This memo tracks a search through 14 crystals that contain vanadium for a net spin moment per atom of 0.40 μB, within 0.02 μB. Each candidate is run separately with PBE in Quantum ESPRESSO.

Earlier calculations give the following density of states near the Fermi level for each candidate.

| candidate | structure | DOS within 0.2 eV of the Fermi level (states/eV per atom) |
|---|---|---|
| SrVCdO4 | I4mm | 0.346 |
| TaVSe5 | I4mm | 0.567 |
| BaVS3 | P6_3/mmc | 0.670 |
| Hf3VCN3 | Amm2 | 0.368 |
| Hf2TiVN4 | P2/m | 0.390 |
| ZrTi3VN5 | I4mm | 0.520 |
| V4CoNiPt2 | Pm | 0.961 |
| Na2VF6 | P-3m1 | 0.640 |
| La2VCrO6 | P4/mmm | 0.297 |
| V3Ga2Fe3C2 | P-4m2 | 0.861 |
| V2CuAuTe4 | P-6m2 | 0.924 |
| VClF2 | P4/mmm | 0.866 |
| VO2 | fluorite | 0.688 |
| Nb2VN3 | Immm | 0.593 |

Earlier results for crystals that contain vanadium show that a higher density of states near the Fermi level mostly goes with a larger net spin moment per atom. We use that to guide the choice.

Our first run is on ZrTi3VN5, which gives 0.06 μB.

That is too low, so we move to a crystal with a higher density of states near the Fermi level: V4CoNiPt2, at 0.961 states/eV per atom. It gives 0.41 μB.

So this is the one, and the search ends here.